The task is to find the pressure at which the minimum direct gap of W3MoSe3S5 (Pm) reaches 1.047 eV, within 0.010 eV. This is answered by calculations with LDA in GPAW with local orbitals. The structures entering these calculations were taken from an earlier relaxation with rev-vdW-DF2. The settings for which runs can be made are limited to 0, 2, 4, 6 and 8 GPa. Values between or beyond these cannot be calculated.

The first run, at 4 GPa, gives 1.151 eV. This exceeds the target. To learn which way to go, a second run is made at 6 GPa, which gives 1.099 eV. The straight line through the two most recent results meets the target at roughly 8.0 GPa. At 8 GPa, the nearest setting available, the result is 1.053 eV. This is within the tolerance, and the search ends here.